PBE+D3(BJ) calculations with VASP locate the pressure giving NbWMo2S8 (Pmm2) a lattice parameter c of 5.534 Å (tolerance 0.005 Å). Calculations are available only at 0, 1.5, 3 and 6 GPa.

We begin at 6 GPa and obtain 5.440 Å.
The value is too low. Since pressure usually shortens the lattice parameters, the next setting is 3 GPa, which gives 5.483 Å.
The last two results, joined by a straight line, meet the target near -0.6 GPa. At 0 GPa, the closest available setting, the value is 5.532 Å.
With this result within tolerance, the search for 5.534 Å ends.